**The biaxial strain in the (0001) plane at which Hg3SO6 (P3_121) reaches a chosen minimum direct gap**

The task is to find the biaxial strain in the (0001) plane at which Hg3SO6 (P3_121) has a minimum direct gap of 2.287 eV, to within 0.030 eV. The minimum direct gap is calculated with HSE06@PBE in GPAW 26.7.0. All crystal structures had first been relaxed with r2SCAN+D3(BJ), and the calculations start from these. Calculations can only be carried out at the following settings: -1.2, 0, +1.2 and +2.4 %.

At +2.4 %, the first calculation gives 1.880 eV. Next comes +1.2 %, which gives 2.030 eV. It is chosen because the first run, made at the extreme setting, gave a value that was too low, so only settings on the opposite side are left to try. From a straight line through the two latest points, the target should be near -0.9 %. At -1.2 %, the nearest possible setting, we get 2.361 eV. The target is bracketed by the runs at -1.2 % and +1.2 %. We therefore calculate at 0 %, between these settings, and get 2.198 eV. The settings -1.2 % and 0 % are neighbours, and the target of 2.287 eV lies between their results, but neither result is within the tolerance. The closer of the two is -1.2 %, with 2.361 eV. A straight line between the two results reaches the target at about -0.7 %.